Of 15 crystals that contain selenium, I want the one whose band gap is 0.82 eV, within 0.10 eV. Calculations with B3LYP in PySCF are done for one candidate at a time. Before these calculations, all structures were relaxed with PBEsol.

The following table gives the known mean atomic mass for every candidate.

| candidate | structure | mean atomic mass (u) |
|---|---|---|
| Pb4Te2SeS | R3m | 149.4 |
| Cd2SeS | P3m1 | 84.0 |
| HgCdSe2 | P3m1 | 117.7 |
| HgSe | zinc blende | 139.8 |
| Zn2TeSe | P-4m2 | 84.3 |
| Y2CdSe4 | P3m1 | 86.6 |
| Cd2HgSe3 | P3m1 | 110.4 |
| K3BaSe2I | P4/mmm | 77.1 |
| ZnSe | wurtzite | 72.2 |
| HgCdSe2 | P-4m2 | 117.7 |
| SnPb3Se4 | Pm-3m | 132.0 |
| ZnCdSe2 | P3m1 | 83.9 |
| Zn4SeS3 | Pm | 54.6 |
| CdHgTeSe | P3m1 | 129.9 |
| Cd2TeSe | P3m1 | 107.8 |

For crystals that contain selenium, those whose mean atomic mass is higher have mostly had a band gap that is smaller, according to earlier results. That guides which candidate comes next. Starting with Y2CdSe4, the band gap is 1.48 eV. Above target. The next choice is Cd2TeSe, with a higher mean atomic mass of 107.8 u, giving 1.30 eV. That is too high, so the next candidate should have a higher mean atomic mass: HgCdSe2 (P3m1), with 117.7 u. It gives 0.79 eV. The search is complete after three runs, since this crystal is the one that was looked for.